Tuning KPtS6I (P312) to a chosen strain normal to the plane by varying the biaxial strain in the (10-10) plane

The question here is at which biaxial strain in the (10-10) plane the strain normal to the plane of KPtS6I (P312) reaches −0.63 %, within 0.10 %. We answer it with PBEsol calculations in VASP. Runs can be done at -1.5, -0.75, +0.75 and +1.5 %, but not at any setting in between or beyond.

A first calculation at −0.75 % yields 0.63 %. The current result is too high. Given that a crystal that is stretched in a plane usually gets thinner across it, the setting +1.5 % is the sensible next step, and it yields −1.24 %. A straight line through the last two runs reaches the target at about +0.77 %. The nearest available setting is +0.75 %, which gives −0.62 %. This result is close enough, so no further runs are needed.

For reference, here are all the runs in the order they were carried out.

```
strain (%)  normal strain (%)
−0.75                    0.63
1.5                     −1.24
0.75                    −0.62
```